This search goes through 12 crystals of two elements to find one whose band gap is 1.5 eV, within 0.3 eV. Candidates are run one at a time with vdW-DF-cx in SIESTA 5.4.2.

We already have the mean atomic mass for all candidates, as listed here.

```
candidate     structure  mean atomic mass (u)
CdS            wurtzite                  72.2
K2Se       antifluorite                  52.4
BiO                 R3m                 112.5
KF            rock salt                  29.0
CO2               I-42d                  14.7
SrCl2          fluorite                  52.8
LaSb          rock salt                 130.3
ZnSe        zinc blende                  72.2
Cu2O              Pn-3m                  47.7
KCl           rock salt                  37.3
LaP           rock salt                  84.9
RbCl          rock salt                  60.5
```

In earlier results for crystals of two elements, the band gap has mostly been smaller where the mean atomic mass is higher, so the mean atomic mass serves as a guide for picking candidates. The search begins with KCl, whose band gap is 5.3 eV. Since the value is too high, we pick LaP, whose mean atomic mass is higher at 84.9 u. The calculation gives 0.0 eV. That is too low, so the next candidate has a lower mean atomic mass: CdS, with 72.2 u. It gives 1.3 eV. This crystal therefore meets the target of 1.5 eV, and the search is complete after three runs.